Selecting, from crystals of space group I4_1/amd, a crystal of given maximum zone-centre phonon frequency without LO shift

The aim is to identify which of 12 crystals of space group I4_1/amd has a maximum zone-centre phonon frequency without LO shift of 969 cm⁻¹, to within 30 cm⁻¹. The maximum zone-centre phonon frequency without LO shift is calculated with PBEsol in VASP, one candidate at a time.

Previous calculations have established the volume per atom of each candidate. The table below presents these values.

| candidate | volume per atom (Å³) |
|---|---|
| In | 26.55 |
| CaSi2 | 20.03 |
| YGaN2 | 12.26 |
| KScO2 | 13.78 |
| ScAgO2 | 12.28 |
| SnSiO4 | 10.70 |
| LiScO2 | 10.04 |
| NaScO2 | 11.25 |
| ZrSiO4 | 10.92 |
| LuVS4 | 22.39 |
| AuBr | 27.83 |
| LuVO4 | 12.45 |

Among crystals of space group I4_1/amd, a larger volume per atom has generally been found to accompany a lower maximum zone-centre phonon frequency without LO shift in earlier results. The selection of candidates is guided accordingly.

As the first candidate, NaScO2 is calculated, yielding a maximum zone-centre phonon frequency without LO shift of 481 cm⁻¹. To raise the result, a candidate with a smaller volume per atom is selected, namely SnSiO4 (10.70 Å³). It yields 983 cm⁻¹. The result matches the target of 969 cm⁻¹ within the tolerance, so this crystal is identified as the one sought.